Calculations with PBE in Quantum ESPRESSO 7.5 are used to find the strain along [010] under uniaxial stress at which KScCd2F8 (Cm) has a uniaxial stress of 0.9 GPa. A deviation of up to 0.1 GPa is accepted. The search is limited to the settings -1.5, -0.75, +0.75 and +1.5 %, since runs are possible there and nowhere else.

At +0.75 %, the first value is 0.5 GPa.

So far the result is too low. It is known that more stretching needs more tensile stress. This points to +1.5 % as the next setting, which gives 0.9 GPa.

That lies within the tolerance around the target of 0.9 GPa. The search stops here.